At what biaxial strain in the (001) plane does the effective hole mass of AlGaO3 (C2/m) reach 2.443 mₑ, within 0.090 mₑ? This is determined by calculations with vdW-DF2 in SIESTA. The structures used were those relaxed previously with PBEsol, a separate method. Calculations are possible at -3, -2, -1 and 0 % and at no other settings.

Starting at 0 %, the result is 4.180 mₑ. The first value, obtained at the extreme setting, exceeds the target. Only one side is left open, and the next run, with −1 %, gives 3.382 mₑ. Drawing a straight line through the last two results places the target at about −2.2 %. The run is made at −2 %, the nearest setting, and gives 2.829 mₑ. By a linear estimate from the last two runs, the target lies near −2.7 %. The closest available setting, −3 %, gives 2.401 mₑ. Since this is within the tolerance, the search is closed, having taken four runs in total.

The table below records each run in the order performed.

| strain (%) | hole mass (mₑ) |
|---|---|
| 0 | 4.180 |
| −1 | 3.382 |
| −2 | 2.829 |
| −3 | 2.401 |